**Which of the crystals of four elements has the wanted minimum direct gap**

We look among 14 crystals of four elements for one with a minimum direct gap of 4.51 eV, within 0.20 eV. The minimum direct gap is calculated with HSEsol in VASP 6.6.1, one candidate after another. These calculations start from structures relaxed with PBE, not with the method used for the properties themselves.

As a guide, the following table lists the known mean atomic mass of each candidate.

| candidate | structure | mean atomic mass (u) |
|---|---|---|
| ZnCd4TeSe4 | R3m | 95.85 |
| Cs2SnPbI6 | P4/m | 135.31 |
| BaSc2HfO6 | P4/mmm | 50.17 |
| TaNb2VO10 | Pm | 41.26 |
| Ga4Sb2AsP | P-42m | 78.54 |
| ZrTiGe2O6 | Fm-3m | 38.03 |
| LuScB2O6 | R-3 | 33.75 |
| VBi2AsO8 | I-4 | 55.98 |
| Zn2Hg2SeS3 | P3m1 | 88.39 |
| SrCu2SnSe4 | Ama2 | 81.16 |
| Al2GaSbAs2 | P3m1 | 65.88 |
| Mg2ZnTe2S | P3m1 | 66.88 |
| Sr2TaBiO6 | I4/m | 66.12 |
| BaZrAl2O6 | R32 | 37.85 |

To guide the choice, we rely on earlier results for crystals of four elements: in these, a higher mean atomic mass is mostly found together with a smaller minimum direct gap. Starting with LuScB2O6, we obtain a minimum direct gap of 6.49 eV. The result lies above the target, and we therefore turn to a crystal with a higher mean atomic mass: Al2GaSbAs2, whose mean atomic mass is 65.88 u. It gives 0.58 eV. From a straight line through the two latest results, the target should be near a mean atomic mass of 44.51 u. The nearest candidate left is TaNb2VO10, at 41.26 u, with a result of 3.07 eV. To raise the value, the next candidate is BaZrAl2O6, with a lower mean atomic mass, namely 37.85 u. Its result is 4.51 eV. This crystal therefore meets the target of 4.51 eV within the tolerance, and the search ends after four runs.